For BaSb2O6 (P-31m), the biaxial strain in the (11-20) plane was sought at which the minimum optical phonon frequency equalled 97.94 cm⁻¹ to within 0.50 cm⁻¹. The runs used PBEsol in VASP 6.6.1. Runs were possible only at the following settings: -3.6, -2.4, -1.2 and 0 %.

A first calculation was made at 0 %. The result was 90.92 cm⁻¹. The first run sat at one end of the range of settings and fell short of the target. With settings left on one side only, -1.2 % was chosen next. It gave 94.37 cm⁻¹. The last two runs, joined by a straight line, pointed to about -2.4 %. At -2.4 %, the closest available setting, the result was 97.72 cm⁻¹. This met the tolerance, and no further runs were needed. In total, three runs were made.